We search 12 crystals of space group R-3 for one whose Debye temperature equals 248.4 K within 8.0 K. Each candidate in turn gets a calculation with PET-OMat-S in UPET. Earlier calculations give the mean nearest-neighbour distance of each candidate, as the following table lists.

| candidate | mean nearest-neighbour distance (Å) |
|---|---|
| Li2TaNbO6 | 1.9985 |
| CsAlC2O6 | 1.5362 |
| Li3CoF6 | 1.8884 |
| NiCu5Sn6 | 2.5908 |
| Ca2LaFeO6 | 2.0522 |
| AlFeBi2O6 | 2.0455 |
| NbAg2BiO6 | 2.0976 |
| CaLi3MnP3 | 2.3812 |
| MgTiSe3 | 2.5533 |
| Pd4PtRuBi6 | 2.8094 |
| VCr3Te6 | 2.7243 |
| La2AlRuO6 | 2.0314 |

Earlier results for crystals of space group R-3 show that those with a larger mean nearest-neighbour distance mostly have a lower Debye temperature, and this guides the choice of the next candidate. For Li3CoF6, the first candidate, the calculated Debye temperature is 406.3 K. This is too high, so the next candidate has a larger mean nearest-neighbour distance: CaLi3MnP3, with 2.3812 Å. It gives 421.2 K. Here the rule of thumb fails: CaLi3MnP3 moves away from the target, which shows that the mean nearest-neighbour distance is only part of the picture. Since the value is too high, we choose VCr3Te6, with a larger mean nearest-neighbour distance of 2.7243 Å. The calculation gives 251.1 K. With this result, the search has found the crystal it needs.